## Finding the biaxial strain in the (010) plane that gives Si3Ge3N8 (C2) a chosen minimum direct gap

For Si3Ge3N8 (C2), what biaxial strain in the (010) plane gives a minimum direct gap of 2.933 eV within 0.020 eV? Calculations with PBE, done in VASP 6.6.1, will tell us. The calculations can only be run at the following settings: -1, 0, +1 and +2 %.

At +1 %, the starting point, the calculation yields 2.733 eV. This is too low, and a single run does not tell us which way to go. So we make a second run, at +2 %, which gives 2.603 eV.

Assuming the result changes linearly through the last two runs, the target lies at about -0.5 %. Using the nearest possible setting, -1 %, we obtain 2.933 eV. This result meets the target within the tolerance, so we stopped the search at this point.

To see the runs side by side, the table below gives each of them in the order it was carried out.

| strain (%) | minimum direct gap (eV) |
|---|---|
| 1 | 2.733 |
| 2 | 2.603 |
| -1 | 2.933 |